This search seeks the pressure at which the maximum zone-centre phonon frequency without LO shift of Cd4Te2SeS (Pm) equals 345 cm⁻¹ within 1 cm⁻¹, computed with Stillinger-Weber in LAMMPS. The accessible settings are restricted to 0, 1, 2 and 4 GPa.

At 0 GPa, the result is 339 cm⁻¹. The opening run at an extreme setting came out too low, which leaves settings on one side only. At 1 GPa, the value is 345 cm⁻¹. This meets the target of 345 cm⁻¹ within tolerance, ending the search after two runs.